This brief records a search among 13 crystals that contain aluminium for a minimum direct gap of 2.61 eV (tolerance 0.10 eV). Each candidate is calculated in turn with Quantum ESPRESSO at the PBEsol level.

The formation energy of each candidate is known from earlier calculations and is listed below.

| candidate | structure | formation energy (eV/atom) |
|---|---|---|
| Al2GaSb2As | I-4m2 | -0.198 |
| Sc2AlInN4 | Cmmm | -1.248 |
| Al2In3Sb5 | Imm2 | -0.092 |
| YAlO3 | R-3c | -3.414 |
| Al3InO6 | R-3 | -2.694 |
| YScAl2N4 | C2/m | -1.515 |
| ScAl2InN4 | P4/mmm | -0.968 |
| Al2GaN3 | Cm | -1.196 |
| Al2Ga2Bi2O9 | Pbam | -2.106 |
| LiAlS2 | P3m1 | -1.145 |
| AlGa3Sb2As2 | P-4m2 | -0.188 |
| ScAlO3 | cubic perovskite | -2.951 |
| ScAlGaN3 | Cm | -1.227 |

In earlier results for crystals that contain aluminium, the formation energy and the minimum direct gap mostly move in opposite directions, so that a higher formation energy tends to accompany a smaller minimum direct gap. This informs the choice of candidate.

Calculation begins with Sc2AlInN4, which gives 0.86 eV. Being too low, the last result points to a lower formation energy. Al3InO6, with -2.694 eV/atom, is calculated next and gives 3.82 eV. A straight line through the last two results puts the target at a formation energy of about -2.103 eV/atom. Of the remaining candidates, Al2Ga2Bi2O9 comes closest (-2.106 eV/atom), and it gives 2.63 eV. This candidate satisfies the target within the tolerance, which completes the search after three runs.